The goal is a density of 10.77 g/cm³ for Hf3WO8 (P-4m2), with a tolerance of 0.20 g/cm³. We vary the share of Hf replaced by Zr and calculate each case with PBE in CP2K. Only a fixed set of settings can be run: 0, 33.3, 66.7 and 100 %.

A first calculation at 33.3 % gives 9.62 g/cm³.

Too low. Since one run gives no direction, the next run is at 0 %, and it yields 10.84 g/cm³.

The result lies within the tolerance, so no further runs are needed.